This section looks for a formation energy of -1.617 eV/atom, within 0.100 eV/atom, among 11 crystals that contain aluminium. We compute the formation energy of each candidate separately, with MACE-MPA-0+D3(BJ) in MACE 0.3.16. Earlier calculations provide the mean nearest-neighbour distance for each candidate, as listed in the table.

| candidate | mean nearest-neighbour distance (Å) |
|---|---|
| Sc3Al4GaN8 (Cm) | 1.930 |
| GaAlSb2 (Cm) | 2.650 |
| TiTaAlO6 (P4_2nm) | 1.931 |
| YAl2InO6 (Cm) | 1.856 |
| AlGaAu2O4 (R-3m) | 2.007 |
| Al3GaO6 (R32) | 1.869 |
| LaScAl2O6 (R32) | 1.964 |
| Al4TeSe2S (P31m) | 2.427 |
| Lu2AlGaIn2N6 (Pm) | 2.186 |
| ScAlBi2O6 (R3m) | 1.998 |
| ScAlO3 (P3m1) | 1.889 |

Earlier results for crystals that contain aluminium show that those with a larger mean nearest-neighbour distance mostly have a higher formation energy. This guides the choice of candidate.

The search begins with Lu2AlGaIn2N6, which gives a formation energy of -0.869 eV/atom.

Since the result is too high, AlGaAu2O4 comes next. Its mean nearest-neighbour distance of 2.007 Å is smaller. The calculation gives -1.676 eV/atom.

This crystal meets the target of -1.617 eV/atom. No more candidates need testing.